We are looking among 14 crystals that contain oxygen for one with a minimum direct gap of 5.22 eV, give or take 0.20 eV. Candidates are calculated one by one with HSE06 in VASP 6.6.1. The crystal structures had been relaxed beforehand with r2SCAN. For reference, the known values of mean atomic mass are:

\begin{tabular}{lrr}
\hline
candidate & structure & mean atomic mass (u) \\
\hline
CsP2H5O8 & P-1 & 20 \\
TaBi2AsO8 & P2/c & 67 \\
SrTi2PbO6 & P-6m2 & 49 \\
CrBiO3 & R3c & 62 \\
YTaO4 & P2\_1/c & 56 \\
Ta2ZnO6 & P4\_2/mnm & 58 \\
SrTiO3 & Imma & 37 \\
Rb2O & antifluorite & 62 \\
Ba2Bi2O5 & P2\_1/c & 86 \\
HfTiPb2O6 & I4mm & 74 \\
Ge4PbO9 & C2 & 46 \\
AlPO4 & I-4 & 20 \\
KScZr2O6 & Amm2 & 36 \\
RuWO4 & I4\_1md & 58 \\
\hline
\end{tabular}

Within crystals that contain oxygen, the minimum direct gap is mostly smaller when the mean atomic mass is higher, based on earlier results. We lean on that here.

1. Our first run is on RuWO4, which gives 1.32 eV.
2. That is too low, so we move to a crystal with a lower mean atomic mass: CsP2H5O8, at 20 u. It gives 7.70 eV.
3. From the last two runs, a linear estimate suggests a mean atomic mass near 35 u. KScZr2O6 is closest among the rest at 36 u, and it comes out at 5.54 eV.
4. A linear estimate from the last two points lands at about 38 u for mean atomic mass. The closest remaining candidate is SrTiO3 (37 u), which gives 3.29 eV.

No hit this time. With a target of 5.22 eV and the rule we searched by, the mean atomic mass we need lies between 36 u and 37 u, and none of the untried candidates falls inside it. This is after four runs. The closest value on record is KScZr2O6's, 5.54 eV.